The task was to find which of 8 crystals that contain barium has a bulk modulus of 153 GPa, within 3 GPa. The bulk modulus was calculated for one candidate at a time with SevenNet-0 in SevenNet. The table below records the formation energy of each candidate, as obtained in earlier calculations.

| candidate | formation energy (eV/atom) |
|---|---|
| Ba2ZrSnO6 (P4/mmm) | −2.7616 |
| Ba4Zr2Hf2S11O (I4/mmm) | −1.9475 |
| BaCaSn2O6 (Fm-3m) | −2.1598 |
| BaSnO3 (cubic perovskite) | −2.2278 |
| BaNi2GeAs (C2/m) | −0.6152 |
| Ba3Ti2SnO9 (P-3m1) | −2.8352 |
| BaSrHfTiO6 (Pmmm) | −3.2699 |
| BaNb2PbO6 (P4/mmm) | −2.3852 |

For crystals that contain barium, earlier results indicated that the bulk modulus was mostly lower where the formation energy was higher. The search made use of this. The first candidate was BaSnO3, with a bulk modulus of 135 GPa. To bring the value up, a lower formation energy was needed. Ba2ZrSnO6, at −2.7616 eV/atom, was calculated and returned 145 GPa. A straight line through the last two results put the target at a formation energy of about −3.1886 eV/atom. Of the remaining candidates, BaSrHfTiO6 came nearest (−3.2699 eV/atom) and gave 165 GPa. A straight-line estimate through the two latest results pointed to a formation energy near −2.9649 eV/atom. Among the candidates left, Ba3Ti2SnO9 (−2.8352 eV/atom) was closest. Its result was 155 GPa. The result met the target of 153 GPa within the tolerance, so this was the crystal being sought.